### Search among crystals that contain magnesium for a specified band gap

Which of 12 crystals that contain magnesium has a band gap of 2.385 eV, within 0.080 eV? The band gap is calculated with HSE06 in VASP, one candidate at a time. All crystal structures had first been relaxed with PBEsol before the values were calculated.

Each candidate is listed with its mean atomic mass, which is known beforehand.

```
candidate,mean atomic mass (u)
MgHfN2 (I4_1/amd),58
MgZn3S4 (P-43m),44
MgGa2Te3Se (P1),89
MgZnSe2 (P3m1),62
MgGeO3 (R32),29
MgCdTe2 (P-4m2),98
Mg2Zn2TeSe3 (Pm),68
MgGeN2 (P2_1/c),31
Mg2SeS (Pmmn),40
Mg2SiGeSe6 (R3),62
CaMgAsI (Pmm2),67
K2Mg2SbAs (Imma),54
```

Among crystals that contain magnesium, those with a higher mean atomic mass have mostly been found to have a smaller band gap. The choice is guided accordingly.

The search is begun with MgGeO3, for which 4.811 eV is obtained. Too high a value calls for a higher mean atomic mass, and Mg2Zn2TeSe3, with 68 u, is calculated next, yielding 2.445 eV. The crystal looked for is thus identified, its result matching the target of 2.385 eV.